Problem: from 13 crystals that contain indium, find a crystal with a mean nearest-neighbour distance of 2.8958 Å (tolerance 0.0300 Å). The mean nearest-neighbour distance is computed with vdW-DF-C09 in SIESTA for one candidate at a time. The mean atomic mass of each candidate is known beforehand. The values are:

```
candidate,structure,mean atomic mass (u)
InBiTeSe2,R3m,122
ScAlIn2O6,R3,40
GaInTe2,I222,110
Nb6InCd,Pm-3,98
In2TeSe,P6_3mc,109
InBSbP,R3m,70
In8SbAs2P5,R3m,84
In2CdO4,spinel,58
AlIn3As2P2,Cm,73
Al3In3P2N4,Cm,45
Zn2In2S5,P-3m1,58
GaIn2Te4,P3m1,116
InPt3,Cu3Au type,175
```

Earlier results for crystals that contain indium show that those with a higher mean atomic mass mostly have a larger mean nearest-neighbour distance. This guides the choice of candidates. For Nb6InCd, chosen first, the result is 2.6991 Å. A candidate with a higher mean atomic mass should bring the value up. The next one is InBiTeSe2, whose mean atomic mass is 122 u, and it gives 2.8994 Å. With a result this close to 2.8958 Å, this crystal is the one looked for, and the search is complete.